## Searching crystals of space group Amm2 for a wanted value of transverse speed of sound

Using PET-OMat-S in UPET 0.3.1, we calculated the transverse speed of sound of one candidate at a time, looking among 12 crystals of space group Amm2 for a value of 2.084 km/s within 0.090 km/s.

The table below listed the candidates with their mean atomic mass, which was known before the search began.

```
candidate    mean atomic mass (u)
Co5RhMo2                     73.7
Ti6BC3                       33.4
In7Au4Bi                    150.0
Ti3VW2N6                     53.9
Al2Co3Cu3                    52.7
FeCo3Ni4B4                   42.6
Hf2Co4Si3Ge                  75.0
TaWO5                        63.5
Al3NiCuRh                    51.0
MgSn3O4                      55.6
FeCoB2                       34.1
Pd5IrSi2Ge                   94.8
```

The choice was guided by earlier results for crystals of space group Amm2: among them, a higher mean atomic mass mostly came with a lower transverse speed of sound.

Starting with TaWO5, we found a transverse speed of sound of 3.168 km/s. Being too high, the result led to the choice of Pd5IrSi2Ge, a crystal with a higher mean atomic mass of 94.8 u, which yielded 2.107 km/s. At 2.107 km/s, the result for Pd5IrSi2Ge met the target, and two runs had been needed in all.